### Sheets that contain platinum: a search by energy above the bulk

The task is to find, among 12 sheets that contain platinum, a crystal whose energy above the bulk is 0.519 J/m² within 0.009 J/m². I run PET-OMat-S+D3(BJ) in UPET 0.3.1 for one candidate after another.

Before starting, I list the layer spacing of the candidates, which earlier calculations have already provided.

```
candidate	form	layer spacing (Å)
HfPtS4	2 layers	5.7106
PtSnSe3S	4 layers	5.3604
PtSnS4	3 layers	5.2752
Pt2Sn2SeS7	2 layers	5.4753
PtO2	4 layers	4.2240
Pt4SeS7	2 layers	4.8032
PtSn2Se4S2	2 layers	5.6826
Pt3Se5S	2 layers	4.9808
Pt3SnS8	2 layers	5.0244
PtS2	2 layers	4.7630
PtSnSe2S2	3 layers	5.3275
TiPtSnSe6	2 layers	5.7843
```

To pick candidates, I rely on what earlier results show for sheets that contain platinum: those with a larger layer spacing mostly have a lower energy above the bulk.

For Pt4SeS7, the first candidate, I get an energy above the bulk of 0.640 J/m². This is too high, so I take a crystal with a larger layer spacing next: PtSnSe3S, whose layer spacing is 5.3604 Å. It gives 0.521 J/m². The result for PtSnSe3S is 0.521 J/m², which meets the target. I stop here after two runs.